**Results of the Young's modulus search over crystals of space group P3m1 that contain nitrogen**

Among 14 crystals of space group P3m1 that contain nitrogen, I looked for one with a Young's modulus of 184.30 GPa, within 10.00 GPa, calculating one at a time with PET-MAD-S 1.6 in UPET 0.3.1. For each candidate, the formation energy is known from previous calculations:

| candidate | formation energy (eV/atom) |
|---|---|
| Ti3Al2RuN2 | −0.9558 |
| Al2Ga3InN6 | −0.8520 |
| AlGa5As2N4 | −0.3364 |
| YScInN3 | −1.3710 |
| In2PN | −0.0706 |
| HgGeN2 | 0.5945 |
| Nb2Mo2CN3 | −0.7000 |
| AlGaIn2N4 | −0.5395 |
| Al3SbPN | −0.3820 |
| Al3Ga3AsN5 | −0.8365 |
| HfMoCN | −0.8665 |
| HfTi2MoN4 | −1.5066 |
| YGaIn2N4 | −0.5763 |
| AlGa5P2N4 | −0.4950 |

For crystals of space group P3m1 that contain nitrogen, previous results suggest that the formation energy and the Young's modulus mostly move in opposite directions. Candidates with a higher formation energy should therefore have a lower Young's modulus, and I chose on that basis. Ti3Al2RuN2 came first and gave 253.60 GPa. Since the result was too high, I moved to a crystal with a higher formation energy, Nb2Mo2CN3 (−0.7000 eV/atom), and got 444.95 GPa. Contrary to the rule of thumb, Nb2Mo2CN3 ended up further from the target, so other things besides the formation energy matter too. To bring the value down, I chose In2PN, with a higher formation energy of −0.0706 eV/atom, and it gave 95.22 GPa. A straight line through the last two results puts the target at a formation energy of about −0.2309 eV/atom. Of the candidates left, AlGa5As2N4 comes nearest (−0.3364 eV/atom), and it gave 151.56 GPa. The last two results, joined by a straight line, point to a formation energy of about −0.4909 eV/atom. Among those left, AlGa5P2N4 is closest with −0.4950 eV/atom. Its result was 181.75 GPa. That puts it within the tolerance, so I stopped the search with this crystal.